The aim is to find which of 12 crystals that contain yttrium has a band gap of 3.7 eV, within 0.2 eV, calculating one candidate at a time with revPBE in SIESTA 5.4.2. Before these calculations, all structures were relaxed with PBE. Below, each candidate is listed with its known mean atomic mass.

| candidate | structure | mean atomic mass (u) |
|---|---|---|
| YNbZnNi | Pm | 76.47 |
| YNbSi2 | Pmc2_1 | 59.50 |
| Y2GaBBi4 | P3m1 | 136.78 |
| YAlO3 | I4/mcm | 32.78 |
| Y2AlBN4 | Cm | 33.95 |
| Y2ScBN4 | Cm | 36.20 |
| YMnO3 | R3 | 38.37 |
| YAlO3 | R-3c | 32.78 |
| YSc4InN6 | C2 | 38.97 |
| Y2InBN4 | Cm | 44.93 |
| LuYV2O8 | I-4m2 | 41.15 |
| YSc2In2N5 | R3m | 47.85 |

For crystals that contain yttrium, earlier results indicate that band gap mostly falls where mean atomic mass is higher. The search uses this to pick candidates.

The search begins with YNbZnNi, which gives 0.0 eV. Too low. Next is YAlO3 (I4/mcm), whose mean atomic mass of 32.78 u is lower, with a result of 3.8 eV. That matches 3.7 eV closely enough, so the search stops after two runs.